The aim is to determine the biaxial strain in the (0001) plane for which SnC (P6_3mc) attains a volume per atom of 16.901 Å³, within a tolerance of 0.040 Å³. The calculations are carried out in VASP with r2SCAN. Calculations are available only at the following settings: 0, +1, +2 and +3 %.

The search begins at +2 %, where the result is 16.627 Å³. So far the result is too low. It is known that stretching a crystal usually gives it more volume. The search therefore moves to +3 %, which yields 16.902 Å³. The deviation from the target is within the tolerance, and the search stops here.